Which of these 11 crystals that contain boron has a net spin moment per atom of 0.799 μB, give or take 0.040 μB? We work through them one by one with PBE runs in CP2K 2026.2. All geometries had been relaxed with PBEsol before this step. Earlier calculations give the density of states near the Fermi level for all candidates, collected in this table.

```
candidate  structure  DOS within 0.2 eV of the Fermi level (states/eV per atom)
MnFeB2        P2_1/m                                                       0.45
FeNi3B4           Pm                                                       0.40
Fe3CoB4         Imm2                                                       0.52
AlFe2B2         Cmmm                                                       0.34
FeCoB           Fmmm                                                       0.69
FeNi3B4           Cm                                                       0.37
MnFe2NiB4         Pm                                                       0.39
TaFe2B4         Immm                                                       0.51
FeMo2B2       P4/mbm                                                       0.50
MnFe3B2         Fmm2                                                       0.73
NbMnB2          Amm2                                                       0.50
```

Earlier results for crystals that contain boron show that those with a higher density of states near the Fermi level mostly have a larger net spin moment per atom, which helps pick the next candidate. AlFe2B2 goes first and gives 0.531 μB. Below target. Next is MnFeB2, with a higher density of states near the Fermi level (0.45 states/eV per atom). Result: 0.806 μB. That matches 0.799 μB within the tolerance, so this is our crystal.